Among 13 single layers that contain sulfur, one with an electron affinity of 3.476 eV within 0.100 eV is sought. LAK calculations in VASP, one candidate at a time. Crystal structures relaxed with PBEsol before these calculations.

From previous calculations, the candidates have the following band gaps:

```
candidate,band gap (eV)
NbHgSeS2,1.78
ZrSnS4,0.90
PtSnSe2S2,1.14
Pb4SO3,1.81
HgSbSeS2,1.57
ZrTiSn2S8,1.39
GeS,1.73
Hf2SnSe3S3,1.08
Sc2SeS2,1.90
PtSnTeSeS2,0.58
Hf3SnS8,0.87
HfSeS,1.24
Bi4Sb2S9,1.31
```

Among single layers that contain sulfur, those with a larger band gap have mostly had a smaller electron affinity in earlier results, which guides the search.

Starting with Hf3SnS8: electron affinity 6.079 eV.

The result is too high, which points to a larger band gap. The next candidate is therefore Pb4SO3, with a band gap of 1.81 eV, and it gives 2.494 eV.

By a straight line through the last two results, the target lies near a band gap of 1.55 eV. HgSbSeS2, at 1.57 eV, comes nearest and gives 4.567 eV.

A straight line through the last two results gives a band gap of about 1.70 eV. The nearest candidate left, GeS with 1.73 eV, gives 2.934 eV.

After four runs, the search stops without a result. Its rule and the values found so far call for a band gap between 1.57 eV and 1.73 eV, and no candidate left to try lies in that range. The closest value, 2.934 eV, belongs to GeS.